The aim was to find the pressure at which the elastic constant C33 of GeO2 (rutile) reached 538.9 GPa, within 2.0 GPa. Calculations with PBEsol in Quantum ESPRESSO 7.5 were used to answer this. The set of settings at which runs could be made was restricted to 0, 1.5, 3 and 6 GPa.

The first run, at 6 GPa, gave 568.4 GPa. A value that was too high came from the first run, which had used the setting at the end of the range. The search therefore continued with 1.5 GPa on the only side left, and this run gave 542.8 GPa. The last step had gone the right way but not far enough, so the next run was made at 0 GPa, further on. It gave 534.3 GPa. No available setting met the tolerance. Settings 0 GPa and 1.5 GPa were neighbours whose results bracketed the target of 538.9 GPa, yet both fell outside the tolerance. The closest result, 542.8 GPa, came from 1.5 GPa. Linear interpolation between them placed the target at about 0.8 GPa.